Among 10 crystals of space group Pn-3m, I searched for a density of 6.429 g/cm³ within 0.200 g/cm³, running PET-OMAD-S in UPET for one candidate at a time. The mean atomic mass of each candidate is already known:

| candidate | mean atomic mass (u) |
|---|---|
| NaLi3O2 | 13 |
| Zn3P2 | 52 |
| Zn3Sb2 | 88 |
| Ca3MgGe2 | 48 |
| Li2Se | 31 |
| Cd3Bi2 | 151 |
| Cd3Sb2 | 116 |
| Li2O | 10 |
| Zn3As2 | 69 |
| In2O | 82 |

Earlier results for crystals of space group Pn-3m show that those with a higher mean atomic mass mostly have a higher density. That guides the choice here. Starting with Zn3Sb2, the density comes out as 5.958 g/cm³. Too low. Moving to a higher mean atomic mass, I ran Cd3Sb2 (mean atomic mass 116 u) and got 6.423 g/cm³. That is close enough to 6.429 g/cm³ to be within the tolerance, so this crystal is the one sought.